Which biaxial strain in the (010) plane gives ZrTi3O8 (Cmmm) a density of 4.662 g/cm³, within 0.009 g/cm³? Calculations with rigid-ion Morse in LAMMPS will tell us. The runs available to us cover -2.4, -1.6, -0.8 and 0 %, and nothing in between.

We start at 0 % and get 4.546 g/cm³. We are too low at this point. The physics helps here: stretching a crystal usually lowers its density. So we move to −0.8 %, and that gives 4.606 g/cm³. A linear estimate from the last two runs points to about −1.55 %. Taking the nearest available setting, −1.6 %, we get 4.665 g/cm³. Here the result is inside the tolerance, and the search is done after three runs.